At which pressure does the lattice parameter a of TaCo3 (R-3m) reach 5.17 Å, within 0.01 Å? I answer this with EAM calculations in LAMMPS. The settings I can compute are limited to 0, 5, 10 and 15 GPa.

I start at 0 GPa and obtain 5.20 Å.

The value so far is too high. Since pressure usually shortens the lattice parameters, I moved to 10 GPa, which gives 5.13 Å.

Fitting a straight line to the last two runs, I expect the target near 4.3 GPa. The run at 5 GPa, the nearest option, gives 5.16 Å.

This meets the target within the tolerance, which ends the search after three runs.

All runs from this brief appear below in the order in which they were made.

```
pressure (GPa)  a (Å)
0                5.20
10               5.13
5                5.16
```